Here the question was which of 13 crystals that contain arsenic reaches a mean nearest-neighbour distance of 2.471 Å, to within 0.020 Å. The candidates were done one after another with PBE in VASP.

What we did know from the start is the mean atomic mass of each crystal:

| candidate | structure | mean atomic mass (u) |
|---|---|---|
| Al5Ga3Sb3As5 | Cm | 68 |
| GaCo2As | P2_1 | 66 |
| BAs | NiAs type | 43 |
| Sr2NbAsO6 | P4/mmm | 44 |
| Al3In2As3P2 | Cm | 60 |
| Ag2As2PBr | Pmn2_1 | 79 |
| AlGaIn2Sb2As2 | Pm | 90 |
| In2SbAs | Cc | 107 |
| CdSiAs2 | R3m | 73 |
| TaAs | WC type | 128 |
| GaInAs2 | P1 | 84 |
| AlInAs2N4 | P3m1 | 43 |
| Ga2Sb3AsP4 | R3m | 70 |

Among crystals that contain arsenic, a higher mean atomic mass has mostly gone with a larger mean nearest-neighbour distance in earlier results. I used that to guide the choice.

The search begins with AlInAs2N4. Its mean nearest-neighbour distance is 2.019 Å.

The result is below the target. I therefore moved to a crystal with a higher mean atomic mass, namely In2SbAs (107 u), which gives 2.733 Å.

A straight line through the last two results puts the target at a mean atomic mass of about 84 u. Of the crystals left, GaInAs2 comes nearest (84 u), and it gives 2.537 Å.

The result is above the target. I therefore moved to a crystal with a lower mean atomic mass, namely CdSiAs2 (73 u), which gives 2.439 Å.

Drawing a straight line through the last two points, the target should lie near a mean atomic mass of 77 u. The closest remaining candidate is Ag2As2PBr at 79 u, which gives 2.485 Å.

This crystal is the answer, since its result is within the tolerance of the target.